## CuSn (NiAs type): the strain along [0001] under uniaxial stress that gives a chosen maximum zone-centre phonon frequency without LO shift

The question here is the strain along [0001] under uniaxial stress at which the maximum zone-centre phonon frequency without LO shift of CuSn (NiAs type) comes to 219.0 cm⁻¹, within 0.9 cm⁻¹. It is answered by calculations with PET-MAD-S 1.6 in UPET. Calculations can be done at -0.5, 0, +0.5 and +1 % and at no other setting.

The first run, at +1 %, gives 213.3 cm⁻¹. A value that is too low at the outermost setting leaves a single direction open. The search therefore continues with 0 % and obtains 224.1 cm⁻¹. By a linear estimate from the last two runs, the target lies at about +0.47 %. The next run is at +0.5 %, the nearest available setting, and gives 218.9 cm⁻¹. The result lies close enough to 219.0 cm⁻¹, so the search stops after three runs.